Problem: find the biaxial strain in the (0001) plane for which the minimum direct gap of GeBi2Sb2Te7 (P3m1) is 0.413 eV, within 0.002 eV. Method: calculations with r2SCAN, carried out in VASP 6.6.1. The structures used here come from an earlier relaxation with rev-vdW-DF2. Calculations can only be carried out at the following settings: -3, -1.5, 0, +1.5 and +3 %.

Starting at 0 %, we obtain 0.407 eV. The value is below the target. With only one run, the direction is not yet known, so we try -1.5 % as well and obtain 0.408 eV. Since the last step helped but fell short, the next run goes further, to -3 %, and gives 0.412 eV. No more runs are needed, since this result is within the tolerance of the target.

Every calculation mentioned above appears in the table below, listed in the order it was run.

```
strain (%)  minimum direct gap (eV)
0                             0.407
-1.5                          0.408
-3                            0.412
```